This search looked for a crystal among 13 crystals with the Heusler structure whose shear modulus was 18.5 GPa to within 3.0 GPa. Each candidate was calculated separately with MACE-MPA-0 in MACE 0.3.16.

For each candidate, volume per atom was available from earlier calculations and is shown here.

| candidate | volume per atom (Å³) |
|---|---|
| VMn2Tl | 15.261 |
| InFeCo2 | 13.365 |
| MnAlFe2 | 11.634 |
| TmInAg2 | 20.969 |
| MgNi2Sn | 14.649 |
| CsNa2Sb | 32.977 |
| VAlCo2 | 11.866 |
| Ca2LiIn | 29.245 |
| AgPd2Sn | 17.265 |
| TaNbMo2 | 16.924 |
| ZrCu2Hg | 16.543 |
| MnMo2Si | 13.403 |
| Mg2AuAs | 19.012 |

The choice was guided by earlier results for crystals with the Heusler structure: in most of them, a larger volume per atom came with a lower shear modulus. For the first candidate, InFeCo2, the calculated shear modulus was 66.8 GPa. To bring the value down toward the target, Ca2LiIn was taken next for its larger volume per atom of 29.245 Å³. The result was 18.0 GPa. This crystal was within the tolerance of the target, and the search ended after two runs.